The aim is to find the strain along [100] under uniaxial stress at which SiC3 (Imm2) has a band gap of 0.94 eV, to within 0.02 eV. Calculations use GFN1-xTB in tblite. Only the settings 0, +1, +2 and +3 % can be used.

At 0 %, the first run gives 0.79 eV.

The starting setting was at the edge of the range, and its value is too low. So the search can only move one way. Next is +1 %, with a result of 0.94 eV. This value is within the tolerance of the target. The search took two runs in total.